## Finding the strain along [0001] under uniaxial stress at which In2AsP (R3m) reaches a wanted mean nearest-neighbour distance

This search targets a mean nearest-neighbour distance of 2.5824 Å (within 0.0006 Å) for In2AsP (R3m), varying the strain along [0001] under uniaxial stress. All runs use PBE+D3(BJ) in CP2K. Runs can be performed at -1, -0.5, 0, +0.5 and +1 %, but not at any intermediate setting.

Starting at +1 %, we obtain 2.5922 Å. So far the value is too high. We know that stretching a crystal usually moves its atoms apart, so the search continues with +0.5 % and obtains 2.5888 Å. A linear estimate from the last two results points to about -0.44 %, so we run at -0.5 % and obtain 2.5824 Å. This meets the target: at -0.5 %, the result is 2.5824 Å, after three runs.